**Picking one of the crystals that contain germanium to match a minimum direct gap**

Calculations with vdW-DF2 in SIESTA 5.4.2, done one candidate at a time, were used to find which of 10 crystals that contain germanium has a minimum direct gap of 2.09 eV, within 0.10 eV. The input structures are PBE-relaxed.

The table lists the candidates and their mean atomic mass, which is known in advance.

```
candidate	structure	mean atomic mass (u)
TiGeO4	Cmmm	30.75
GeO2	P3_121	34.88
Hf5GeN8	Pm	76.94
GeSnS2	Cm	63.86
SiGeC14	Imm2	16.80
SiGeO4	C222_1	27.45
Si5GeN8	Pm	23.22
SiGe2	I-4m2	57.78
SiGe	Pmma	50.36
GeSnO4	Cmmm	42.56
```

Earlier results for crystals that contain germanium show that those with a higher mean atomic mass mostly have a smaller minimum direct gap. That guides the choice here.

First candidate: SiGe, with a minimum direct gap of 0.77 eV.

Too low, so next a crystal with a lower mean atomic mass: TiGeO4 (30.75 u), which gives 1.10 eV.

Below target, so the next candidate has a lower mean atomic mass: SiGeC14 at 16.80 u. It gives 2.04 eV.

That is close enough to 2.09 eV to be within the tolerance, so this crystal is the one sought.